Which of 14 films with (10-10) faces has a surface energy of 1.03 J/m², within 0.07 J/m²? The surface energy is calculated for one candidate at a time with PBEsol in VASP 6.6.1. From earlier calculations, the mean nearest-neighbour distance of every candidate is already known:

```json
[
  {"candidate": "NiCu(10-10)", "crystal structure": "R-3m", "film": "5.7 Å", "mean nearest-neighbour distance (Å)": 2.41},
  {"candidate": "MgZnSe2(10-10)", "crystal structure": "P6_3mc", "film": "3.5 Å", "mean nearest-neighbour distance (Å)": 2.40},
  {"candidate": "Mg5Pb(10-10)", "crystal structure": "P-62m", "film": "19.3 Å", "mean nearest-neighbour distance (Å)": 3.14},
  {"candidate": "GaInN2(10-10)", "crystal structure": "R-3m", "film": "5.4 Å", "mean nearest-neighbour distance (Å)": 1.95},
  {"candidate": "Ga2InN3(10-10)", "crystal structure": "P-3m1", "film": "10.7 Å", "mean nearest-neighbour distance (Å)": 1.95},
  {"candidate": "Mg2Sc(10-10)", "crystal structure": "P6_3/mmc", "film": "11.1 Å", "mean nearest-neighbour distance (Å)": 3.15},
  {"candidate": "TiNbN2(10-10)", "crystal structure": "P-3m1", "film": "5.0 Å", "mean nearest-neighbour distance (Å)": 2.04},
  {"candidate": "MgAl2AgAu2(10-10)", "crystal structure": "P-3m1", "film": "7.8 Å", "mean nearest-neighbour distance (Å)": 2.61},
  {"candidate": "ZnTe(10-10)", "crystal structure": "wurtzite", "film": "7.4 Å", "mean nearest-neighbour distance (Å)": 2.56},
  {"candidate": "MgScPtSi(10-10)", "crystal structure": "P6_3mc", "film": "11.2 Å", "mean nearest-neighbour distance (Å)": 2.56},
  {"candidate": "LuTe(10-10)", "crystal structure": "NiAs type", "film": "10.4 Å", "mean nearest-neighbour distance (Å)": 2.92},
  {"candidate": "CoCuSn2(10-10)", "crystal structure": "P-3m1", "film": "13.8 Å", "mean nearest-neighbour distance (Å)": 2.51},
  {"candidate": "Hf3Sb2S3(10-10)", "crystal structure": "P-62m", "film": "6.3 Å", "mean nearest-neighbour distance (Å)": 2.47},
  {"candidate": "Ag(10-10)", "crystal structure": "P6_3/mmc", "film": "7.4 Å", "mean nearest-neighbour distance (Å)": 2.83}
]
```

Among films with (10-10) faces, a larger mean nearest-neighbour distance mostly goes with a lower surface energy, as earlier results show. We use this to choose among the candidates.

1. The first candidate is LuTe(10-10). Its surface energy comes out as 0.69 J/m².
2. The value is short of the target, so a crystal with a smaller mean nearest-neighbour distance comes next. For MgAl2AgAu2(10-10), with 2.61 Å, the result is 1.19 J/m².
3. Linear estimate from the last two results: mean nearest-neighbour distance about 2.71 Å. The nearest remaining candidate, Ag(10-10) at 2.83 Å, gives 1.03 J/m².

This crystal meets the target of 1.03 J/m² within the tolerance. The search ends here, after three runs.